For SrHfMn2Ga10 (Pmmm), we seek the biaxial strain in the (001) plane giving a density of 7.47 g/cm³, with a tolerance of 0.02 g/cm³, from LDA calculations carried out in GPAW 26.7.0. Calculations are available only at -1.2, 0, +1.2 and +2.4 %.

The first run, at -1.2 %, gives 7.86 g/cm³.

The value so far is too high. Since stretching a crystal usually lowers its density, the next run used +1.2 %, which gave 7.59 g/cm³.

Drawing a straight line through the last two results gives about +2.3 % for the target. At +2.4 %, the nearest setting available, the result is 7.47 g/cm³.

This value falls within the tolerance, and no further runs are needed.